Task: among 8 crystals of space group C2, find one with a transverse speed of sound of 2.270 km/s, within 0.050 km/s. I compute one candidate at a time, using SevenNet-l3i5 in SevenNet. I already have the mean atomic mass for each candidate. It is listed here:

\begin{tabular}{lr}
\hline
candidate & mean atomic mass (u) \\
\hline
Ga3In2Sb5 & 104.8 \\
Ti2GeO6 & 29.4 \\
Zn2Ge2As3P & 66.5 \\
Ga3In2P5 & 59.4 \\
Ga3In2As5 & 81.3 \\
Ga3In2N5 & 50.9 \\
LaScNb2O8 & 41.5 \\
Cs2AlGaS4 & 61.3 \\
\hline
\end{tabular}

Previous results for crystals of space group C2 link mean atomic mass and transverse speed of sound. Those with a higher mean atomic mass mostly have a lower transverse speed of sound, and I choose on that basis. I start with Ti2GeO6. Its transverse speed of sound comes out at 2.479 km/s. Too high. Moving to a higher mean atomic mass, the next choice is Ga3In2N5 (50.9 u), which yields 3.314 km/s. The result for Ga3In2N5 moved away from the target, against the rule of thumb. So the mean atomic mass is not all that counts. I continue. Since the value was too high, the next candidate had a higher mean atomic mass. This was Ga3In2As5, with a mean atomic mass of 81.3 u, and it gave 2.272 km/s. So this is the one, and I stop here.